At which shear strain between [100] and [010] does the maximum zone-centre phonon frequency without LO shift of BaS2 (C2/c) reach 457.4 cm⁻¹, within 0.4 cm⁻¹? Calculations with PBE in GPAW 26.7.0 answer this. Calculations can be done at 0, +2.25, +4.5 and +6.75 % and at no other setting.

The first run, at 0 %, gives 448.6 cm⁻¹. A value that is too low at the outermost setting leaves a single direction open. The search therefore continues with +2.25 % and obtains 451.5 cm⁻¹.

The last two runs, joined by a straight line, point to about +6.8 %. At +6.75 %, the nearest setting available, the result is 457.4 cm⁻¹. This agrees with 457.4 cm⁻¹ to within the tolerance, and the search is complete.